Using PBEsol in VASP 6.6.1, we search for the biaxial strain in its plane that gives CdPbO2 (single layer) a film height of 1.750 Å, within a tolerance of 0.010 Å. Calculations can be done at -2, -1, 0, +1 and +2 % and at no other settings.

We start at 0 % and get 1.689 Å. Too low so far. A second run at +1 %, to learn the direction, gives 1.629 Å. The last two runs, joined by a straight line, point to roughly -1.0 %. We take -1 %, the nearest option, which gives 1.747 Å. This is within the tolerance, and no further runs are needed.

The following table gathers the runs discussed above and keeps the order in which they were run.

| strain (%) | height (Å) |
|---|---|
| 0 | 1.689 |
| 1 | 1.629 |
| -1 | 1.747 |